### Finding the biaxial strain in the (001) plane that gives La3Ni4Si4 (Immm) a chosen in-plane stress

The question is at which biaxial strain in the (001) plane the in-plane stress of La3Ni4Si4 (Immm) reaches 1.1 GPa, within 0.1 GPa. Calculations with PET-MAD-S 1.6 in UPET are used to answer it. Calculations are available only at -1, -0.5, +0.5 and +1 %.

The first setting tried is +0.5 %. It gives 0.7 GPa.

The value so far is too low. It is known that more stretching needs more tensile stress. The next run therefore uses +1 %, which gives 1.4 GPa.

The search ends without a setting inside the tolerance. The target of 1.1 GPa falls between the results for the adjacent settings +0.5 % and +1 %. The better of these is +1 %, which gives 1.4 GPa. Interpolating linearly between them gives roughly +0.79 %.